# A search over the share of Co replaced by Ni for a desired maximum zone-centre vibration frequency in Co5Cu (Cm)

The question considered here is which share of Co replaced by Ni brings the maximum zone-centre vibration frequency of Co5Cu (Cm) to 260.24 cm⁻¹, to within 0.80 cm⁻¹. It is answered by calculations in MACE with MACE-MPA-0. Runs were possible at 0, 20, 60, 80 and 100 % only, and the discussion below is confined to these settings.

Beginning at 60 %, the first run returns 268.66 cm⁻¹. The result is too high. Since one run alone does not indicate the direction in which to proceed, a further calculation follows at 20 %, which yields 265.90 cm⁻¹.

Since the direction was correct but the step too small, the search proceeds further, to 0 %, where the value is 260.03 cm⁻¹. This meets the target: at 0 %, the value is 260.03 cm⁻¹, after three runs in total. By interpolation between the results, the setting for exactly 260.24 cm⁻¹ is estimated at about 0.7 %.